The task is to find the pressure that brings the density of CoNiRuSi6 (P3m1) to 5.22 g/cm³ within 0.01 g/cm³. I use MACE-MPA-0 in MACE 0.3.16 for each run. The settings available to me are 0, 1.5, 3 and 4.5 GPa, and nothing in between.

A first run at 0 GPa yields 5.17 g/cm³.

So far the value is too low. From physics, pressure raises the density. I therefore continue with 1.5 GPa, and the result is 5.22 g/cm³. With this I have met the target of 5.22 g/cm³ after two runs.